Using MACE-MPA-0 in MACE 0.3.16, the bulk modulus is calculated for one candidate after another, in order to find which of 12 crystals of three elements reaches 74.8 GPa within 7.0 GPa.

The table below lists the mean nearest-neighbour distance of each candidate, as obtained in earlier calculations.

| candidate | mean nearest-neighbour distance (Å) |
|---|---|
| CaMg4Zr (P-6m2) | 3.010 |
| CoMoSi (P-62m) | 2.376 |
| TiCo4W (P-6m2) | 2.463 |
| MgCoO2 (Ama2) | 1.968 |
| Cd3SeS2 (P-3m1) | 2.781 |
| Ba3Au2O6 (I4/mmm) | 2.300 |
| Nb6CN2 (P-31c) | 2.183 |
| Pb2SO (R-3m) | 2.755 |
| LaNi4Pd (Cmmm) | 2.536 |
| NiPdGe (Amm2) | 2.415 |
| Ge2SiN4 (spinel) | 1.863 |
| MnNi2Pt (Pmmm) | 2.578 |

The choice is guided by earlier results for crystals of three elements: where the mean nearest-neighbour distance is larger, the bulk modulus mostly takes a smaller value.

For CaMg4Zr, the first candidate, the calculation gives 40.3 GPa. To raise the result, the search moves to a smaller mean nearest-neighbour distance: Cd3SeS2, with 2.781 Å, gives 65.5 GPa. A straight line through the last two results puts the target at a mean nearest-neighbour distance of about 2.696 Å. Of the crystals left, Pb2SO comes nearest, with 2.755 Å. It gives 70.2 GPa. At 70.2 GPa, the result for Pb2SO meets the target of 74.8 GPa, and the search is complete after three runs.